Calculations with TM in VASP were made one candidate at a time to find which of 13 crystals that contain titanium had a density of states near the Fermi level of 0.402 states/eV per atom, with a tolerance of 0.040 states/eV per atom. Relaxation of the crystal structures had been carried out earlier, with r2SCAN. Already known for all candidates was the mean atomic mass, as shown in the following table.

| candidate | structure | mean atomic mass (u) |
|---|---|---|
| Ti4W5 | P-3m1 | 123.41 |
| Ti2Pd | I4/mmm | 67.38 |
| ZrTiGe | P-62m | 70.57 |
| Ti2VMoN2 | Imm2 | 45.11 |
| TiAlN2 | R-3m | 25.72 |
| Ti2NbMoN2 | Imm2 | 52.10 |
| TiSi | Pnma | 37.98 |
| Ti3Al2Ni2Cu3 | Amm2 | 50.56 |
| TiVN2 | R-3m | 31.71 |
| Ti2RuMoN2 | Imm2 | 53.46 |
| TiMo | P4/nmm | 71.91 |
| Ti4CN3 | Cmmm | 30.69 |
| TiVGe | P-62m | 57.15 |

Earlier results for crystals that contain titanium had shown that those with a higher mean atomic mass mostly had a higher density of states near the Fermi level, and this guided the choice. The first crystal calculated was ZrTiGe. Its density of states near the Fermi level came out at 0.607 states/eV per atom. The result exceeded the target, and a candidate with a lower mean atomic mass was chosen, Ti2RuMoN2 at 53.46 u. This gave 0.379 states/eV per atom. With this, the crystal in question had been found, and the search concluded.